Among 8 crystals of space group Pm that contain sulfur, one is sought with a static permittivity of 19.90, within 0.30. Since each static permittivity must be calculated with PBEsol in the unnamed plane-wave code, the candidates are taken one by one.

For each candidate, the band gap has already been calculated. These values are collected in the following table.

```
candidate     band gap (eV)
Y2Au2S3O              1.577
In4SeS3               0.670
Mg4TeS3               1.978
Mg8TeSeS6             1.952
Mg4TeSe2S             1.928
Y2Au2SO3              1.975
Li4Cd2GeSnS8          2.067
MgZnCd2S4             1.646
```

For crystals of space group Pm that contain sulfur, earlier results indicate that a larger band gap mostly goes with a lower static permittivity, and the choice of candidates is guided by this.

1. For Li4Cd2GeSnS8, taken first, the result is 7.98.
2. Since the value lies below the target, In4SeS3 follows, with its smaller band gap of 0.670 eV. It yields 19.87.

This crystal is therefore the one that was sought, and the search ends here.